Goal: find the share of Al replaced by In at which the lattice parameter c of NbAl3 (I4/mmm) is 8.625 Å, give or take 0.004 Å. The calculations are done with r2SCAN in the unnamed code. Runs can only be done at the following settings: 0, 2.08, 3.7 and 6.67 %.

Starting at 0 %, we get 8.578 Å. With the first run at one end of the range and its value too low, the remaining choices all lie on one side. Running 2.08 % gives 8.603 Å. A straight line through the last two runs reaches the target at about 3.9 %. The nearest available setting is 3.7 %, which gives 8.622 Å. That lands within the tolerance, so we are done after three runs.